Finding the biaxial strain in the (100) plane at which HfTiO4 (Pmc2_1) reaches a target density

Calculations with PBEsol in the unnamed code are used to find the biaxial strain in the (100) plane at which the density of HfTiO4 (Pmc2_1) equals 4.502 g/cm³ to within 0.010 g/cm³. Only the settings -1.5, -0.75, 0, +0.75 and +1.5 % were available for the runs.

The first run, at −0.75 %, gives 4.444 g/cm³. It is known that stretching a crystal usually lowers its density. With the present value too low, the next run therefore uses −1.5 %, which yields 4.504 g/cm³.

This is within the tolerance, so the search ends here. By interpolation between the runs, the exact value of 4.502 g/cm³ corresponds to about −1.475 %.